Search for a target substitution energy among cadmium-doped crystals

The aim is to find, among 9 cadmium-doped crystals, one with a substitution energy of 1.10 eV to within 0.20 eV. Candidates are calculated one after another using MACE-MPA-0 in MACE. Values of the distance to the site's neighbours, taken from earlier calculations, are shown for every candidate in the table.

\begin{tabular}{lrrr}
\hline
candidate & crystal structure & defect & mean distance to neighbours (Å) \\
\hline
InBr & Cmcm & Cd-doped, cell of 24 atoms & 3.2638 \\
GaInCu2O4 & P-3m1 & Cd-doped, cell of 32 atoms & 2.2726 \\
AlFe3 & Fm-3m & Cd-doped, cell of 32 atoms & 2.6022 \\
Ti2GaAs3 & P-6m2 & Cd-doped, cell of 24 atoms & 2.8466 \\
BaLaGaO4 & P2\_12\_12\_1 & Cd-doped, cell of 28 atoms & 2.2094 \\
CaGe2 & CdI2 type & Cd-doped, cell of 27 atoms & 3.0189 \\
ScAl2InO6 & R3 & Cd-doped, cell of 40 atoms & 2.2584 \\
SiO2 & P3\_221 & Cd-doped, cell of 54 atoms & 2.0980 \\
Au & hcp & Cd-doped, cell of 36 atoms & 2.9538 \\
\hline
\end{tabular}

For cadmium-doped crystals, earlier results indicate that the substitution energy is mostly lower where the distance to the site's neighbours is larger. This trend guides the choice.

The search starts with Cd-doped ScAl2InO6, whose substitution energy is found to be 6.16 eV. Since the result exceeds the target, the next candidate is Cd-doped Au, with a larger distance to the site's neighbours of 2.9538 Å. Its result is -0.52 eV. The last two results, on a straight line, point to a distance to the site's neighbours near 2.7852 Å. Among the candidates not yet calculated, Cd-doped Ti2GaAs3 (2.8466 Å) lies nearest and gives 0.13 eV. From a straight line through the two latest points, a distance to the site's neighbours of about 2.6866 Å is expected to meet the target. Next comes Cd-doped AlFe3, whose distance to the site's neighbours of 2.6022 Å is the closest available, with a result of 2.28 eV. The search ended without a match. Based on the results gathered and the rule that guided the search, the wanted crystal was expected to have a distance to the site's neighbours between 2.6022 Å and 2.8466 Å, yet none of the untried candidates fell within that range. The closest result was that of Cd-doped Ti2GaAs3, at 0.13 eV.